Finding the pressure that gives LiSn2BiO6 (R3) a chosen change in volume per atom

The question is which pressure brings the change in volume per atom of LiSn2BiO6 (R3) to -4.2 %, within 0.2 %. Calculations with PET-MAD-S 1.6+D3(BJ) in UPET answer it. The available settings are 2, 4, 6 and 8 GPa. No others can be run.

First setting: 4 GPa. Result: -3.0 %. The value is too high, and one run gives no direction. So the next run is at 2 GPa. It gives -1.6 %.

A straight line through the last two runs reaches the target near 5.7 GPa. The nearest available setting is 6 GPa. It gives -4.3 %. The value falls inside the tolerance. The search took three runs in all.